# Screening crystals of two elements for a given effective hole mass

The task is to find an effective hole mass of 0.368 mₑ, within 0.010 mₑ, among 10 crystals of two elements. Candidates are calculated one at a time using PBE+D3(BJ) in ABINIT.

The table lists the minimum direct gap for each candidate, taken from earlier calculations.

| candidate | structure | minimum direct gap (eV) |
|---|---|---|
| BP | wurtzite | 2.7 |
| SiC | P6_3/mmc | 1.6 |
| TeSe5 | C2 | 0.4 |
| KBr | rock salt | 4.5 |
| SiC7 | P-43m | 2.9 |
| SrSe | rock salt | 2.8 |
| CaS | rock salt | 3.1 |
| MgI2 | CdI2 type | 3.8 |
| MgSe | rock salt | 2.7 |
| BeSe | wurtzite | 4.1 |

In earlier results for crystals of two elements, the minimum direct gap and the effective hole mass mostly rose together, with a larger minimum direct gap matching a larger effective hole mass. This informs which candidate comes next.

First, SrSe: the result is 0.420 mₑ.

To bring the value down, the next candidate has a smaller minimum direct gap. This is BP at 2.7 eV, giving 0.367 mₑ.

That meets the target of 0.368 mₑ within the tolerance. The search ends here, after two runs.